For Ti2N (rutile), we want the share of Ti replaced by Hf that gives a distance to the site's neighbours of 2.161 Å within 0.006 Å. Calculations with PBEsol in the unnamed plane-wave code settle this. Keep in mind that runs can be done only at 0, 6.25, 12.5 and 25 %.

At 6.25 %, the first result is 2.147 Å. We are below the target and cannot yet tell which way to move, so we run at 25 %. The result is 2.193 Å. A straight line through the two latest results hits the target at about 12.0 %. The closest setting is 12.5 %, with a result of 2.162 Å. That is close enough to the target of 2.161 Å, and the search stops.

The table below lists every run described above, in the order in which it was made.

| share replaced (%) | mean distance to neighbours (Å) |
|---|---|
| 6.25 | 2.147 |
| 25 | 2.193 |
| 12.5 | 2.162 |